Finding the biaxial strain in the (0001) plane at which Mg2ZnO3 (P-3m1) reaches a given minimum direct gap

Calculations with rSCAN in VASP are used to find the biaxial strain in the (0001) plane that brings the minimum direct gap of Mg2ZnO3 (P-3m1) to 4.03 eV, within 0.01 eV. The crystal structures were relaxed with LDA beforehand. Calculations are available only at the following settings: -2, -1, 0, +1 and +2 %.

The first run, at 0 %, gives 4.19 eV.
The value is too high. With only one run the direction is unknown, so a second run follows at +2 %, giving 4.03 eV.
The result meets the target of 4.03 eV within the tolerance, so no further run is needed. The search took two runs.